## The pressure of Ni3Sn4 (C2/m) as a function of biaxial strain in the plane normal to [001]

To determine the biaxial strain in the plane normal to [001] that gives Ni3Sn4 (C2/m) a pressure of 0.7 GPa (within 0.2 GPa), I performed calculations with PBE in the unnamed code. Calculations are available only at the following settings: -1.14, -0.19, +3.03 and +4.04 %.

The first run, at -0.19 %, gives 0.2 GPa. It is known that stretching a crystal lowers the pressure in it. With the current value too low, this points me towards -1.14 %, where the result is 1.3 GPa. Since the results for -1.14 % and -0.19 % enclose the target of 0.7 GPa and no setting lies between these two, the search cannot go further, although neither result is within the tolerance. A linear estimate puts the target at about -0.62 %. The best available setting is -0.19 %, with 0.2 GPa.